A search through crystals of space group P2/m for a specific volume per atom

To find which of 11 crystals of space group P2/m has a volume per atom of 23.48 Å³ within 0.60 Å³, I calculated the volume per atom for one candidate at a time with PBE in VASP 6.6.1. For each candidate the mean atomic mass is already available:

\begin{tabular}{lr}
\hline
candidate & mean atomic mass (u) \\
\hline
ZrH4 & 19.05 \\
Zr3HfS8 & 59.05 \\
Si2Te3 & 87.79 \\
TiMoSe4 & 76.62 \\
CaB2 & 20.57 \\
Na4AgS3 & 37.00 \\
ZrTa2N4 & 72.74 \\
Al & 26.98 \\
La2O & 97.94 \\
SnH2 & 40.24 \\
HfSiO4 & 45.10 \\
\hline
\end{tabular}

Among crystals of space group P2/m, a higher mean atomic mass has mostly gone together with a larger volume per atom in earlier results, and we can use that to pick candidates.

First up is HfSiO4, with a volume per atom of 12.22 Å³. We are below the target, so I chose Si2Te3, which has a higher mean atomic mass (87.79 u). The calculation gives 26.34 Å³. Fitting a straight line to the last two results gives a mean atomic mass of about 79.14 u. The remaining candidate closest to that is TiMoSe4 (76.62 u), and it comes out at 23.10 Å³. So this crystal is the one, found after three runs.